**Search over the biaxial strain in the (0001) plane for a target volume per atom in Cd7Se2S5 (R3m)**

For Cd7Se2S5 (R3m), the biaxial strain in the (0001) plane required for a volume per atom of 25.9 Å³ within 0.1 Å³ is located by successive MACE-MPA-0 runs in MACE 0.3.16. Calculations are available only at the following settings: -4.5, -3, -1.5 and 0 %.

At 0 %, the initial calculation yields 27.4 Å³. The current value is too high. Since stretching a crystal usually gives it more volume, the next run uses -1.5 % and gives 26.9 Å³. A linear fit to the two most recent results places the target near -4.5 %. At -4.5 %, the nearest setting available, the result is 25.9 Å³. As this is within tolerance of the target value, no further runs are needed.